At which strain along [100] under uniaxial stress does the density of Sr2TiTaO6 (P4/mmm) reach 6.57 g/cm³, within 0.01 g/cm³? Calculations with WC in SIESTA 5.4.2 are used to find it. No settings other than -3, -1.5, 0, +1.5 and +3 % can be run.

At 0 %, the result is 6.64 g/cm³.

The search moves to +1.5 %, because the value is too high and stretching a crystal usually lowers its density. At +1.5 % the result is 6.58 g/cm³.

That meets the target of 6.57 g/cm³. Search complete.